At what biaxial strain in the (0001) plane does the in-plane stress of ZnCdTeSe (R3m) reach -0.866 GPa, within 0.200 GPa? We answer this with Stillinger-Weber calculations in LAMMPS. We can carry out calculations at -1.6, -0.8, +0.8 and +1.6 %, and at no other settings.

Starting at +0.8 %, we obtain 0.765 GPa. The current value is too high. As more stretching needs more tensile stress, -0.8 % is the sensible next step, and it gives -0.816 GPa. That is within the tolerance of the target, so the search stops here.